We want the biaxial strain in the (0001) plane at which SrCa2As2 (P-3m1) has an electronic permittivity of 7.46, to within 0.01. The runs use PBEsol in Quantum ESPRESSO. The available settings are -2.4, -1.2, 0, +1.2 and +2.4 %. There are no runs at any other setting.

First run, at 0 %: 7.50. Too high, and one run alone gives no direction. At -2.4 % the result is 7.42. On a straight line through the last two results, the target sits at about -1.2 %. At -1.2 %, the nearest setting, we get 7.44. No available setting hits 7.46 within the tolerance. The two neighbours -1.2 % and 0 % bracket it, and of these -1.2 % is closer, at 7.44. Linear interpolation between them puts the target at about -0.8 %.